Problem: at which pressure does the density of TiSiPb2O6 (P4/mmm) reach 8.51 g/cm³, within 0.02 g/cm³? Calculations with MACE-MPA-0 in MACE 0.3.16 answer this. Runs can be carried out at 0, 2.5, 5 and 7.5 GPa and at no other setting.

The search begins at 0 GPa, where the value is 8.41 g/cm³.

The last result is too low, and pressure raises the density. Accordingly, 5 GPa is tried next. It yields 8.63 g/cm³.

A line through the last two points meets the target at about 2.3 GPa. The run at 2.5 GPa, the nearest setting, yields 8.52 g/cm³.

The result lies within the tolerance, and the search stops here, after three runs.

The following table gives all runs in chronological order.

| pressure (GPa) | density (g/cm³) |
|---|---|
| 0 | 8.41 |
| 5 | 8.63 |
| 2.5 | 8.52 |